The question was at which biaxial strain in the (0001) plane the in-plane stress of AlIn3As4 (R3m) reaches 0.71 GPa, within 0.20 GPa. It was answered by calculations with PBE in VASP 6.6.1. The answer has to be looked for among -1.5, -0.75, +0.75 and +1.5 %, since runs are possible at these settings only.

The search was started at -1.5 %, where -1.78 GPa was obtained.

So far the value is too low. The next setting, +0.75 %, was picked on the side indicated by the fact that more stretching needs more tensile stress, and it gave 0.82 GPa.

With this result the target of 0.71 GPa is reached within the tolerance, and the search was ended after two runs.

From interpolation between the runs, about +0.655 % would be needed for exactly 0.71 GPa.